This entry seeks the biaxial strain in the (10-10) plane at which InAlN2 (P3m1) has a density of 5.36 g/cm³. A deviation of 0.01 g/cm³ is accepted. The runs use CHGNet 0.3.0 in the chgnet package. Runs are available only at the following settings: -3.6, -2.4, -1.2 and 0 %.

A first calculation at 0 % yields 5.31 g/cm³. The value so far is too low. It is known that stretching a crystal usually lowers its density. The next setting is chosen on the side this points to. That setting is -2.4 %. It gives 5.44 g/cm³. A straight line through the last two runs reaches the target at about -0.9 %. The nearest available setting is -1.2 %. It gives 5.38 g/cm³. The settings -1.2 % and 0 % are neighbours among those available. The target of 5.36 g/cm³ lies between their results. Neither result is within the tolerance. The closer of the two is -1.2 %, with 5.38 g/cm³. A straight line between the two results reaches the target at about -0.9 %.